Finding a crystal with a given net spin moment per atom among films that contain magnesium

We look for a crystal with a net spin moment per atom of 0.48 μB, within 0.02 μB, among 12 films that contain magnesium. Each candidate is calculated separately with PBEsol, using GPAW 26.7.0. The table below gives the mean nearest-neighbour distance of each candidate, taken from earlier calculations.

| candidate | crystal structure | film | mean nearest-neighbour distance (Å) |
|---|---|---|---|
| Mg3Ni2O5(110) | – | 7 Å, Ni at the surface | 2.0202 |
| Mg2ZnFeO4(110) | – | 8 Å, Fe at the surface | 2.1118 |
| Mg5Zn3Cu2O10(11-20) | – | 8 Å, Cu at the surface | 1.9073 |
| MgMn2ZnGe2(100) | – | 8 Å, Zn at the surface | 2.5147 |
| MgMn2InGe2(100) | – | 8 Å, In at the surface | 2.5523 |
| MgCoF4(010) | Cmmm | 13.2 Å | 1.9776 |
| MgFeF4(010) | Cmmm | 6.8 Å | 1.9588 |
| MgMnGe(100) | – | 8 Å, Mg at the surface | 2.5272 |
| MgMn2AlGe2(001) | – | 12 Å, Mg at the surface | 2.5469 |
| LaMgTi2(111) | – | 9 Å, Ti at the surface | 2.9398 |
| MgMn2GaGe2(100) | – | 8 Å, Ga at the surface | 2.5284 |
| Mg3Zn5Ni2O10(11-20) | – | 8 Å, Ni at the surface | 2.0148 |

Previous work on films that contain magnesium indicates that a larger mean nearest-neighbour distance usually accompanies a larger net spin moment per atom. This relation helps decide which candidate to try next.

1. The search starts with LaMgTi2(111). Its calculated net spin moment per atom is 0.70 μB.
2. The value is above the target. The next candidate therefore has a smaller mean nearest-neighbour distance: MgMn2InGe2(100), at 2.5523 Å, gives 0.81 μB.
3. The result for MgMn2InGe2(100) moved away from the target, contrary to the rule of thumb, so the mean nearest-neighbour distance is evidently not all that counts. The search continues. To bring the value down toward the target, we move to a smaller mean nearest-neighbour distance with Mg2ZnFeO4(110), whose mean nearest-neighbour distance is 2.1118 Å. Its result is 0.49 μB.

Its result matches the target of 0.48 μB within the tolerance, so the search stops after three runs with this crystal.